We now ask which of 11 crystals that contain magnesium has a band gap of 1.1 eV, within 0.1 eV, calculating the band gap for one candidate at a time with HSE06+D3(BJ) in VASP. The starting point for these calculations was a set of structures already relaxed with PBE.

The table below lists the mean atomic mass of every candidate, which is known in advance.

| candidate | mean atomic mass (u) |
|---|---|
| MgZnSi2N4 (Pc) | 25.24 |
| MgSnO2 (Imma) | 43.75 |
| Mg2TeS (P-6m2) | 52.07 |
| MgSnN2 (P-6m2) | 42.76 |
| MgHgGeSe4 (I-4) | 87.63 |
| MgSiN2 (P3m1) | 20.10 |
| MgSe (rock salt) | 51.64 |
| Mg3ZnHg2S6 (P3m1) | 60.99 |
| MgZn3Se2S2 (Pm) | 55.31 |
| Mg2GeSe4 (I-4) | 62.45 |
| Mg4AgBi2Sb3 (Pm) | 98.83 |

Our choice is guided by earlier results for crystals that contain magnesium, in which a higher mean atomic mass mostly went along with a smaller band gap. The first candidate is Mg4AgBi2Sb3, and the calculation gives a band gap of 0.0 eV. As the last result is too low, we pick Mg2GeSe4, whose mean atomic mass of 62.45 u is lower, and find 2.4 eV. A linear estimate from the last two results places the target near a mean atomic mass of 82.16 u. Among those left, MgHgGeSe4 comes closest with 87.63 u, and the calculation gives 1.6 eV. At this point the search can go no further. The rule we have followed, together with what the calculations have shown, puts the mean atomic mass of the wanted crystal somewhere between 87.63 u and 98.83 u, yet none of the remaining candidates lies there. Of everything computed in the three runs, the value for MgHgGeSe4 came closest, at 1.6 eV.